The share of As replaced by P is varied until the mean nearest-neighbour distance of Al4SbAs3 (Amm2), calculated with PBE in Quantum ESPRESSO, lies within 0.01 Å of 2.51 Å. Calculations are available only at 0, 33.3, 66.7 and 100 %.

The first run, at 66.7 %, gives 2.45 Å. The value is too low. With one run the direction is unknown, so a second is made at 100 %, giving 2.42 Å.

A linear estimate from the last two runs puts the target near 0 %. The closest available setting is 0 %, which gives 2.51 Å. This meets the target of 2.51 Å within the tolerance after three runs.